### A search among crystals that contain tellurium for a given minimum direct gap: progress report

We are looking for a crystal among 11 crystals that contain tellurium whose minimum direct gap is 1.326 eV, to within 0.060 eV. Each candidate is calculated with HSE06 in VASP, one after the other.

Below are the values of formation energy for all candidates, as obtained in earlier calculations.

| candidate | structure | formation energy (eV/atom) |
|---|---|---|
| MgHg2PbTe4 | R3m | -0.4404 |
| HgPbTe2 | P-4m2 | -0.2194 |
| Be4Te3Se | P-4m2 | -0.5788 |
| MgAg2SnTe3S | Cc | -0.4664 |
| Mg3ZnTeSe2S | Amm2 | -1.1376 |
| Sc2TeS2 | Immm | -1.8919 |
| LiIn3P2Te2 | P-4m2 | -0.5281 |
| MgHg2Te3 | P3m1 | -0.5243 |
| AlAgTe2 | P-4m2 | -0.4685 |
| MgAg2SiTe4 | I-4 | -0.3930 |
| ZnInAgTe3 | Cm | -0.4682 |

Among crystals that contain tellurium, a higher formation energy has mostly gone together with a smaller minimum direct gap in earlier results. That trend helps decide which candidate to try next. A first run for Mg3ZnTeSe2S yields 1.842 eV. Since the value is too high, we picked LiIn3P2Te2, which has a higher formation energy of -0.5281 eV/atom. The result is 1.501 eV. Too high. We therefore moved to a higher formation energy and took MgAg2SiTe4, with -0.3930 eV/atom. It yields 1.803 eV. Here the rule of thumb fails. MgAg2SiTe4 moves away from the target, so more than the formation energy matters. Since the value is too high, we picked HgPbTe2, which has a higher formation energy of -0.2194 eV/atom. The result is 1.354 eV. That matches the target of 1.326 eV within the tolerance, and the search ends after four runs.